**Searching crystals of space group P3m1 for a target net spin moment per atom**

Looking among 9 crystals of space group P3m1 for a net spin moment per atom of 1.21 μB within 0.03 μB. Net spin moment per atom is calculated for one candidate at a time, with rSCAN in VASP 6.6.1. All structures had been relaxed with PBEsol before these calculations.

Each candidate already has a calculated density of states near the Fermi level, listed below.

```
candidate   DOS within 0.2 eV of the Fermi level (states/eV per atom)
Co2RhRu                                                          1.00
CoRh                                                             1.16
InCoNi                                                           0.66
VWN2                                                             0.57
In2Co2NiAu                                                       0.62
VSiSnC                                                           0.34
CdCuO2                                                           0.45
TiNbCrN3                                                         0.34
CoNiSn                                                           0.55
```

Among crystals of space group P3m1, a higher density of states near the Fermi level has mostly gone with a larger net spin moment per atom in earlier results. The choice follows this.

Co2RhRu first: 0.89 μB.

The value lies below the target, and a candidate with a higher density of states near the Fermi level is taken: CoRh (1.16 states/eV per atom), which gives 1.23 μB.

It is within tolerance, so this is the crystal sought.